Which biaxial strain in the (110) plane brings the mean nearest-neighbour distance of GeO2 (Fd-3m) to a set value

The question is which biaxial strain in the (110) plane gives GeO2 (Fd-3m) a mean nearest-neighbour distance of 1.730 Å, to within 0.001 Å, and it is answered by AM05 calculations in SIESTA. Here the available settings are -2, -1, 0, +1 and +2 %, and results exist for no others.

The first run, at -2 %, gives 1.724 Å. The result up to now is too low. It is known that stretching a crystal usually moves its atoms apart, so the setting should be changed in that sense, and we therefore try 0 %, obtaining 1.736 Å. A straight line through the last two runs reaches the target at about -1.0 %. The nearest available setting is -1 %, which gives 1.730 Å. With this result inside the tolerance, the search is finished.